# Adjusting biaxial strain in the (001) plane to reach a target volume per atom for CoNi2RuSi8 (P2/m)

Question: at which biaxial strain in the (001) plane does the volume per atom of CoNi2RuSi8 (P2/m) reach 13.47 Å³, within 0.03 Å³? Answered with PBE calculations in VASP. Calculations can be done at -4.5, -3, -1.5 and 0 % only.

At 0 % the calculation gives 13.67 Å³.

The value so far is too high. Since stretching a crystal usually gives it more volume, the next setting is −3 %, which gives 13.25 Å³.

Drawing a straight line through the last two results gives about −1.4 %. −1.5 % is the nearest setting and yields 13.45 Å³.

That lies close enough to the target of 13.47 Å³, and the search stops here after three runs.